Of 10 crystals of space group Cc, the aim was to identify one with an effective electron mass of 0.582 mₑ, to within 0.030 mₑ. The effective electron mass was obtained with PBE in CP2K, candidate by candidate. These calculations were based on structures that had earlier been relaxed with PBEsol. Earlier calculations had provided the band gap for every candidate. These values are given in the following table.

```
candidate  band gap (eV)
LiNbSO2            0.720
SiSnN2O            2.488
SrGa2O4            2.977
GaCuSeS            0.521
AlGaInN3           1.756
In3AsP2            0.312
BaGa2O4            3.079
HfSiN2O            3.845
ZrSiN2O            3.405
SiGeN2O            3.864
```

Among crystals of space group Cc, earlier results had shown that a larger band gap was mostly accompanied by a larger effective electron mass. I used this to choose the next candidate.

First, HfSiN2O was calculated, with a result of 0.829 mₑ. The result was too high. A candidate with a smaller band gap was therefore chosen, ZrSiN2O at 3.405 eV, and it gave 2.098 mₑ. Contrary to the rule of thumb, ZrSiN2O moved the result away from the target. The band gap evidently did not decide the outcome on its own, and the search went on. To bring the value down, the search moved to a smaller band gap: In3AsP2, with 0.312 eV, gave 0.025 mₑ. A straight line through the last two results gave about 1.143 eV for the band gap at the target. The candidate left closest to this was LiNbSO2, at 0.720 eV, and it gave 0.595 mₑ. With this result the crystal being looked for had been found, after four runs.